# Search for a target formation energy among crystals of space group Cmmm

This entry documents a search among 11 crystals of space group Cmmm for a formation energy of −1.73 eV/atom (tolerance 0.09 eV/atom), evaluating candidates individually with PBEsol in VASP.

Each candidate's mean nearest-neighbour distance has already been calculated. The values are given in the table below.

| candidate | mean nearest-neighbour distance (Å) |
|---|---|
| ZrHf2TiN4 | 2.1966 |
| Zr4CN | 2.2658 |
| Co5W2Mo | 2.5331 |
| HfTiNbN3 | 2.1699 |
| FeNiF4 | 1.9984 |
| TiAl8Ir3 | 2.5670 |
| TaInO4 | 2.0059 |
| CuPd3 | 2.6793 |
| NbInO4 | 2.0013 |
| Ag3Au | 2.7904 |
| Fe2CoPt | 2.5785 |

For crystals of space group Cmmm, earlier results indicate that mean nearest-neighbour distance and formation energy mostly rise together. Candidates with a larger mean nearest-neighbour distance are therefore expected to have a higher formation energy.

The first candidate is Co5W2Mo, with a formation energy of 0.03 eV/atom. As the result exceeds the target, the next candidate should have a smaller mean nearest-neighbour distance. TaInO4, with 2.0059 Å, yields −2.40 eV/atom. A straight line through the last two results puts the target at a mean nearest-neighbour distance of about 2.1513 Å. Of the remaining candidates, HfTiNbN3 comes nearest (2.1699 Å) and gives −1.71 eV/atom. As the result falls within the tolerance, this crystal is the one the search was for.